The aim is to find, among 9 crystals of the Cu3Au type, a crystal whose density is 8.864 g/cm³ to within 0.400 g/cm³. Candidates were calculated one after another using LDA in GPAW.

The table below lists the mean atomic mass of each candidate, which is already known.

```
candidate  mean atomic mass (u)
Pd3Pt                    128.59
Ni3Ru                     69.29
TiPt3                    158.28
LaIn3                    120.84
YPt3                     168.54
Sn3Pb                    140.83
In3Sb                    116.55
YNi3                      66.25
ZrNi3                     66.83
```

Among crystals of the Cu3Au type, a higher mean atomic mass has in earlier results mostly gone together with a higher density, and the search makes use of this.

For Ni3Ru, the first candidate, the calculated density is 10.633 g/cm³. As the result exceeds the target, the search moves to a lower mean atomic mass. The next candidate, YNi3 (66.25 u), yields 8.383 g/cm³. The next candidate is ZrNi3, selected for its higher mean atomic mass of 66.83 u, since the previous value was too low. Its result is 9.088 g/cm³. This is the crystal that was looked for, and the search concludes after three runs.